Screening point defects in crystals that contain oxygen for a chosen maximum gap near the Fermi level

Among 16 point defects in crystals that contain oxygen, I looked for one with a maximum gap near the Fermi level of 3.28 eV (within 0.10 eV), calculating the candidates one after another with PBE in the unnamed code.

From earlier calculations, the change in volume per atom of each candidate is already known:

```
candidate,crystal structure,defect,change in volume (%)
Y2Si2O7,C2/m,25% Ga,3.72
AlGa2InO6,Cm,"Si-doped, cell of 30 atoms",0.53
Mg2ZnCdO4,Amm2,"Ga-doped, cell of 32 atoms",-1.68
MgZnSiGeO6,R3,"Ga-doped, cell of 40 atoms",1.79
Mg2ZnO3,P-3m1,"F-doped, cell of 24 atoms",3.54
MnAlO3,P-1,"Zn-doped, cell of 30 atoms",-1.09
Si2GeO6,C2,"Bi-doped, cell of 36 atoms",6.28
Y2O3,C2/m,"N-doped, cell of 30 atoms",0.38
Al3InO6,R3,"Ge-doped, cell of 40 atoms",1.75
SrCeO3,P3m1,"K-doped, cell of 30 atoms",2.89
Lu2TaNbO8,P2,"N-doped, cell of 24 atoms",0.04
HfO2,Pca2_1,"P-doped, cell of 24 atoms",4.01
ZrHfSi2O8,I-4,"F-doped, cell of 24 atoms",1.74
AlGaIn2O6,P-6m2,"Zn-doped, cell of 30 atoms",-1.36
AlGa3O6,R3,"Ge-doped, cell of 40 atoms",1.26
La4MgS6O,P6_3mc,"Bi-doped, cell of 48 atoms",1.37
```

The choice of candidates is guided by earlier results for point defects in crystals that contain oxygen, in which a larger change in volume per atom has mostly gone together with a larger maximum gap near the Fermi level.

First up is Zn-doped AlGaIn2O6, with a result of 1.68 eV. The value falls short, so the next choice is Ge-doped Al3InO6, whose change in volume per atom of 1.75 % is larger. Its result is 2.81 eV. Following a linear estimate based on the last two results, a change in volume per atom near 3.04 % should hit the target. Among the candidates left, K-doped SrCeO3 (2.89 %) is nearest and gives 1.87 eV. This is a step away from the target for K-doped SrCeO3, which the rule of thumb did not predict, so the change in volume per atom is not the whole story. The search continues with the remaining candidates. Being too low, this calls for a candidate with a change in volume per atom that is larger. Bi-doped Si2GeO6, at 6.28 %, gives 3.34 eV. This is the one we were after, which ends the search after four runs.